# Which of the crystals that contain nitrogen has the minimum direct gap we want

The question is which of 12 crystals that contain nitrogen has a minimum direct gap of 1.01 eV, within 0.09 eV. I calculated the minimum direct gap for one candidate at a time, with LDA in GPAW 26.7.0. Before these calculations, the structures were relaxed with PBEsol.

This table lists the known mean atomic mass of every candidate.

\begin{tabular}{lr}
\hline
candidate & mean atomic mass (u) \\
\hline
TaNb3N4 (C2) & 64.46 \\
Ga3InN4 (P-43m) & 47.50 \\
AgCNO (R3m) & 37.47 \\
Y2ScInN4 (C2/m) & 49.20 \\
Ge3N4 (P6\_3/m) & 39.13 \\
ZnGeN2 (Pna2\_1) & 41.51 \\
Al2Ga5InN8 (P-42m) & 39.34 \\
KCNO (R3m) & 20.28 \\
Si5GeN8 (R-3m) & 23.22 \\
NaLi3H8N4 (I-4) & 6.74 \\
LiNO3 (R-3c) & 13.79 \\
ScGaIn2N4 (Cm) & 50.04 \\
\hline
\end{tabular}

The choice was guided by earlier results for crystals that contain nitrogen. In those, a higher mean atomic mass mostly came with a smaller minimum direct gap.

I started with ZnGeN2, which gives 1.95 eV. That is too high. So the next candidate has a higher mean atomic mass: Y2ScInN4, at 49.20 u. It gives 1.36 eV. From the last two runs, a linear estimate gives a mean atomic mass of roughly 53.76 u. ScGaIn2N4 has 50.04 u, the nearest of those left. The result is 1.05 eV. That settles it, after three runs in total.